A search among crystals of two elements for a given band gap

Among 13 crystals of two elements, a crystal is sought whose band gap lies within 0.10 eV of 6.83 eV. The band gap is obtained candidate by candidate from HSE06 calculations in PySCF 2.15.1. The geometries were not relaxed in the present calculations. They had been relaxed earlier with r2SCAN.

The known values of mean atomic mass for the candidates are collected in the table below.

```json
[
  {"candidate": "CdO (wurtzite)", "mean atomic mass (u)": 64.2},
  {"candidate": "InSe (I4/mcm)", "mean atomic mass (u)": 96.9},
  {"candidate": "CaTe (rock salt)", "mean atomic mass (u)": 83.8},
  {"candidate": "GeC (P6_3mc)", "mean atomic mass (u)": 42.3},
  {"candidate": "CaCl2 (Pnnm)", "mean atomic mass (u)": 37.0},
  {"candidate": "CuCl (zinc blende)", "mean atomic mass (u)": 49.5},
  {"candidate": "PtS (P4_2/mmc)", "mean atomic mass (u)": 113.6},
  {"candidate": "Cs3Bi (Fm-3m)", "mean atomic mass (u)": 151.9},
  {"candidate": "Cu2O (Pn-3m)", "mean atomic mass (u)": 47.7},
  {"candidate": "Si3Sn (P-4m2)", "mean atomic mass (u)": 50.7},
  {"candidate": "InP (wurtzite)", "mean atomic mass (u)": 72.9},
  {"candidate": "TlSe (I4/mcm)", "mean atomic mass (u)": 141.7},
  {"candidate": "Au2S (Pn-3m)", "mean atomic mass (u)": 142.0}
]
```

For crystals of two elements, a higher mean atomic mass has mostly been accompanied by a smaller band gap in earlier results. This relation is used to direct the search. The search started from Si3Sn, for which the calculated band gap is 0.78 eV. Since the value falls short of the target, the next candidate was chosen with a lower mean atomic mass. This is CaCl2, at 37.0 u, and the result was 6.88 eV. The result matches the target of 6.83 eV, so this is the crystal that was looked for.